Screening of films that contain niobium for a given density of states near the Fermi level

Among 12 films that contain niobium, a crystal with a density of states near the Fermi level of 0.743 states/eV per atom, within 0.030 states/eV per atom, is sought. Candidates are calculated one after another with PBEsol, using the unnamed plane-wave code. Values of the mean nearest-neighbour distance from earlier calculations are available for all candidates and are collected below.

| candidate | crystal structure | film | mean nearest-neighbour distance (Å) |
|---|---|---|---|
| ZrTaNb2N4(11-20) | P3m1 | 6.0 Å | 2.069 |
| LiNb2O5(010) | Pmmn | 18.2 Å | 1.913 |
| NbSn2(010) | Fddd | 7.4 Å | 2.811 |
| Ti2Nb2SeO7(100) | – | 13 Å, Se at the surface | 1.993 |
| NbAl5Ni2(100) | I4/mmm | 7.9 Å | 2.465 |
| TaNb(010) | Cmmm | 18.5 Å | 2.795 |
| NbRh(101) | P4/mmm | 9.1 Å | 2.670 |
| Ta4Nb2C3(10-10) | – | 8 Å, Nb at the surface | 2.136 |
| TiNbO4(010) | Cmmm | 6.8 Å | 1.906 |
| HfTiNbN3(010) | Imm2 | 4.4 Å | 2.135 |
| Nb2Mo5B14(11-20) | – | 11 Å, Nb at the surface | 1.940 |
| Nb2Ni(100) | I4/mcm | 12.3 Å | 2.524 |

Earlier results show a trend for films that contain niobium: those with a larger mean nearest-neighbour distance mostly have a higher density of states near the Fermi level. Candidates are chosen with this in mind. The search starts with ZrTaNb2N4(11-20), for which the calculation gives 0.626 states/eV per atom. To bring the result up, a candidate with a larger mean nearest-neighbour distance is needed. The next calculation is for Ta4Nb2C3(10-10), with a mean nearest-neighbour distance of 2.136 Å, and gives 0.759 states/eV per atom. The result matches the target of 0.743 states/eV per atom within the tolerance, so this crystal is the one sought, found after two runs.